The aim is to find the biaxial strain in the (0001) plane at which Si3Ge2 (R3m) has a minimum direct gap of 0.63 eV, to within 0.04 eV. Calculations use PBE in VASP. Calculations can be done at -2.4, -1.2, 0, +1.2 and +2.4 % only.

First run: 0 %, giving 0.78 eV. This is too high. One run does not show which way to go, so a second run is made at +1.2 %. It gives 0.62 eV. This is within the tolerance, so the search ends. For exactly 0.63 eV, interpolation between runs gives a setting of about +1.12 %.